Tuning the strain normal to the plane of In4Te3S3 (C2/m) by biaxial strain in the (100) plane

For In4Te3S3 (C2/m), the biaxial strain in the (100) plane is adjusted until the calculated strain normal to the plane lies within 0.20 % of 1.95 %. All runs use r2SCAN+rVV10 in the unnamed plane-wave code. Only the settings -2, -1, +1 and +2 % can be computed.

The first run, at +1 %, gives -1.05 %.

The setting -2 % is chosen next, since the value so far is too low and a crystal that is stretched in a plane usually gets thinner across it. The calculation at -2 % gives 2.00 %.

The deviation from 1.95 % is within the tolerance. The search is complete after two runs.